This study searches 8 crystals of space group I-42d for a volume per atom of 24.504 Å³ within 0.500 Å³. Each candidate is evaluated in turn with SevenNet-0+D3(BJ) as implemented in SevenNet.

The table below lists the previously known mean atomic mass of each candidate.

| candidate | mean atomic mass (u) |
|---|---|
| Zn2SiO4 | 31.83 |
| MgSiN2 | 20.10 |
| InAlN2 | 42.45 |
| Zn2SnO4 | 44.78 |
| ZnSnP2 | 61.51 |
| Zn2GeO4 | 38.20 |
| GaCuTe2 | 97.12 |
| CuBS2 | 34.62 |

In the case of crystals of space group I-42d, earlier work shows that a higher mean atomic mass is largely associated with a larger volume per atom, and the search is steered accordingly.

We begin with InAlN2, for which the volume per atom is 12.831 Å³. With the value too low, a higher mean atomic mass is sought, and GaCuTe2 (97.12 u) is selected. It returns 26.822 Å³. Since the result lies above the target, the next candidate should have a lower mean atomic mass. The choice is ZnSnP2 (61.51 u), giving 22.399 Å³. The search concludes without identifying a suitable crystal. The data gathered so far, together with the search criterion, place the required mean atomic mass in the range 61.51 u to 97.12 u, yet no candidate still awaiting calculation lies in this range. The nearest value, 22.399 Å³, belongs to ZnSnP2.